The question was which of 9 crystals of two elements had a maximum zone-centre phonon frequency without LO shift of 224.6 cm⁻¹, within 3.0 cm⁻¹. We calculated the maximum zone-centre phonon frequency without LO shift one candidate at a time, with MACE-MPA-0 in MACE. We already had the mean atomic mass of all candidates. Here it is.

| candidate | mean atomic mass (u) |
|---|---|
| In4Au (I4_1/a) | 131 |
| Al2Fe (I4/mmm) | 37 |
| MnFe3 (P2/m) | 56 |
| CoRu (P2/m) | 80 |
| CaPd2 (cubic Laves) | 84 |
| Sr3Sb4 (Fdd2) | 107 |
| PdPt (P4/mmm) | 151 |
| Pt3Ru5 (P-6m2) | 136 |
| Mn2Ru3 (Immm) | 83 |

For crystals of two elements, earlier data linked mean atomic mass and maximum zone-centre phonon frequency without LO shift. A higher mean atomic mass mostly came with a lower maximum zone-centre phonon frequency without LO shift. That guided which candidate we tried. First came In4Au. Its maximum zone-centre phonon frequency without LO shift was 119.7 cm⁻¹. This was too low. We picked CaPd2, with a lower mean atomic mass of 84 u. The result was 220.5 cm⁻¹. The linear estimate gave a mean atomic mass of about 82 u. Mn2Ru3, at 83 u, was the nearest candidate left. Its result was 186.8 cm⁻¹. Against the rule of thumb, Mn2Ru3 took us further from the target. Clearly mean atomic mass was not the only factor. The search continued. Since the value lies below the target, we choose a lower mean atomic mass and calculate MnFe3 (56 u), which gives 227.0 cm⁻¹. The target was met by MnFe3, at 227.0 cm⁻¹. That took four runs in all.